I search 11 crystals that contain strontium for a shear modulus of 19.28 GPa, within 2.00 GPa, calculating each candidate in turn with SevenNet-l3i5 in SevenNet 0.13.0.

For each candidate, the formation energy from earlier calculations is:

```
candidate	structure	formation energy (eV/atom)
Sr2NbPO6	P4/mmm	-2.327
Sr2PdSe3	Immm	-1.379
BaSrPb2O6	P4/mmm	-1.647
SrMgC2O6	Pmc2_1	-2.099
SrCaCu2S4	P4/mmm	-1.030
Sr2Ti2O5	P4/mmm	-2.906
SrHf2SnO6	P4/mmm	-2.893
SrCa3O4	R-3m	-2.882
BaSr2HfTi2O9	P-3m1	-3.196
BaSrRu2O6	Amm2	-1.687
BaSrHgP2	Cmc2_1	-0.865
```

For crystals that contain strontium, earlier results link a higher formation energy to a lower value of shear modulus in most cases. I pick candidates with this in mind.

1. I start with SrCa3O4, which gives 63.25 GPa.
2. Too high, so I move to a higher formation energy and pick BaSrPb2O6 (-1.647 eV/atom). The result is 56.32 GPa.
3. That is too high, so I take a crystal with a higher formation energy next: BaSrHgP2, whose formation energy is -0.865 eV/atom. It gives 19.31 GPa.

That matches the target of 19.28 GPa within the tolerance, and I stop after three runs.